For TiNbSiC (R3m), we look for the pressure that gives a lattice parameter a of 3.0988 Å within 0.0030 Å, using SevenNet-l3i5 calculations in SevenNet 0.13.0. We restrict the calculations to the settings 0, 2.5, 5 and 10 GPa, since the setup admits no others.

We start at 5 GPa and obtain 3.0820 Å.

So far the value is too low. We know that pressure usually shortens the lattice parameters. The next run therefore uses 2.5 GPa and returns 3.0991 Å.

The result meets the target of 3.0988 Å within the tolerance, so the search stops here.